Matching a wanted Drude plasma energy across crystals of space group P6/mmm

Goal: a Drude plasma energy of 5.58 eV, within 0.10 eV, among 8 crystals of space group P6/mmm. Candidates are calculated singly with PBEsol in Quantum ESPRESSO. Previous calculations supply the Fermi velocity for all candidates. They are collected in the following table.

```json
[
  {"candidate": "TaB2", "mean Fermi velocity (×10⁵ m/s)": 8.78},
  {"candidate": "LaCu2", "mean Fermi velocity (×10⁵ m/s)": 5.51},
  {"candidate": "MoB2", "mean Fermi velocity (×10⁵ m/s)": 6.59},
  {"candidate": "NbB2", "mean Fermi velocity (×10⁵ m/s)": 8.30},
  {"candidate": "LaHg2", "mean Fermi velocity (×10⁵ m/s)": 5.59},
  {"candidate": "VB2", "mean Fermi velocity (×10⁵ m/s)": 5.03},
  {"candidate": "ScB2", "mean Fermi velocity (×10⁵ m/s)": 6.07},
  {"candidate": "CrP2", "mean Fermi velocity (×10⁵ m/s)": 3.89}
]
```

Earlier results hold a useful trend for crystals of space group P6/mmm. Their Drude plasma energies mostly rise with their Fermi velocities, so a higher Fermi velocity points to a higher Drude plasma energy, and this guides the choice.

For the first candidate, NbB2, the result is 8.49 eV.

The result is too high. With a lower Fermi velocity of 5.51 ×10⁵ m/s, LaCu2 is next and gives 5.27 eV.

Linear estimate for the Fermi velocity: about 5.78 ×10⁵ m/s. The nearest remaining candidate, LaHg2 at 5.59 ×10⁵ m/s, gives 5.10 eV.

The step to LaHg2 went the wrong way, contrary to the rule of thumb. The Fermi velocity is only part of the picture. Since the value falls short, we try ScB2, whose Fermi velocity is higher at 6.07 ×10⁵ m/s. It gives 5.65 eV.

ScB2 meets the target with 5.65 eV.